Screening crystals of space group C2/m for a target formation energy

PBE calculations in Quantum ESPRESSO, one candidate at a time, are used to find which of 11 crystals of space group C2/m reaches a formation energy of -0.429 eV/atom within 0.070 eV/atom. The table gives the known mean atomic mass of every candidate.

| candidate | mean atomic mass (u) |
|---|---|
| BaBiO3 | 79 |
| Ti2SiTe6 | 99 |
| NiCu6 | 63 |
| Al5Co2Ir3 | 83 |
| Ba3Cd2Sb4 | 125 |
| LiFePd2O4 | 42 |
| LaNbPb2O6 | 74 |
| Ga4GeO8 | 37 |
| TiSi3O8 | 22 |
| Sc4GaInN6 | 37 |
| Pb5Te2Se3 | 153 |

For crystals of space group C2/m, earlier results link a higher mean atomic mass mostly to a higher formation energy. This guides the selection.

The first candidate, Al5Co2Ir3, gives -0.784 eV/atom. To raise the result, the next candidate has a higher mean atomic mass: Ti2SiTe6 at 99 u, yielding -0.438 eV/atom. This is the crystal sought, found after two runs.